Search over share of Cu replaced by Pd for CuRh (WC type). Goal: lattice parameter c = 4.32 Å within 0.01 Å. Runs: PBE, Quantum ESPRESSO. Runs are available only at 0, 33.3, 66.7 and 100 %.

At 33.3 %: 4.43 Å. Value too high. Probe at 100 % to find the direction: 4.51 Å.

Wrong way. Try 0 %: 4.32 Å. That meets the tolerance. No further runs needed.